Tuning the lattice parameter a of CaSnB2O6 (R-3) by pressure

Runs with PET-OMat-S in UPET 0.3.1 search for the pressure that brings the lattice parameter a of CaSnB2O6 (R-3) to 4.9118 Å, within 0.0050 Å. At 0, 3, 6 and 12 GPa a run is possible, and at no other setting.

At 0 GPa, the first result is 4.9217 Å. Because pressure usually shortens the lattice parameters, a value that is too high calls for a move toward 6 GPa. There the result is 4.8736 Å. The target lies between the results at 0 GPa and 6 GPa. So 3 GPa, between them, comes next. It gives 4.8955 Å. Between 0 GPa and 3 GPa, two neighbouring settings, the result passes 4.9118 Å. Neither is close enough. 0 GPa is nearest, with 4.9217 Å. By a straight line, the target would be reached at about 1.1 GPa.